### In-plane stress of Sn (diamond) as a function of biaxial strain in the (001) plane

We search for the biaxial strain in the (001) plane that brings the in-plane stress of Sn (diamond) to -0.6 GPa within 0.1 GPa, using PBE+D3(BJ) in CP2K. We can run calculations only at -1, -0.5, +0.5 and +1 %.

We start at -0.5 % and obtain -0.3 GPa.

The current result is too high, and more stretching needs more tensile stress. The search therefore tries -1 % next and obtains -0.6 GPa.

That result meets the tolerance, and the search ends after two runs.